For AlAs (zinc blende), we searched for the share of As replaced by Sb yielding a lattice parameter a of 5.7462 Å within 0.0200 Å, with each run calculated at the LDA level in CP2K. Runs can be carried out only at 0, 25, 50, 75 and 100 %, with no intermediate settings.

A first calculation at 50 % gives a value of 5.8673 Å. This exceeds the target, so a second run at 100 % was needed to see which way to proceed, and it gives 6.1006 Å. A straight line through the last two runs reaches the target at about 24 %. The nearest available setting is 25 %, which gives 5.7501 Å. This value is within the tolerance, so the search ends after three runs.